Choice of pressure for a target density of YAl2InN4 (Pmmm)

Target: a density of 5.771 g/cm³ for YAl2InN4 (Pmmm), within 0.010 g/cm³. The pressure is varied, and each run is calculated with PET-OMat-S in UPET. Results can be obtained for 0, 2.5, 5 and 7.5 GPa, but not for intermediate or other settings.

The first run, at 2.5 GPa, gives 5.696 g/cm³. As the value is too low and pressure raises the density, the next run uses 7.5 GPa. The result is 5.840 g/cm³. A straight line through the two latest results meets the target near 5.1 GPa, so 5 GPa is run next. It gives 5.769 g/cm³. This satisfies the target within tolerance, and the search ends.